To find where the band gap of Mg2TeS (P4/mmm) equals 0.96 eV within 0.01 eV, we vary the pressure and calculate each setting with PBE in CP2K. All crystal structures are relaxed beforehand with r2SCAN. We compute this quantity only at 0, 2, 4 and 8 GPa.

The first run, at 0 GPa, gives 0.93 eV. Because the first run sits at an extreme setting and its value falls short of the target, every remaining candidate lies on one side. The next run uses 4 GPa and yields 0.98 eV. From a linear estimate, the target lies at about 2.4 GPa. The nearest setting we can use is 2 GPa, and it yields 0.96 eV. This result lies within the tolerance, and the search ends.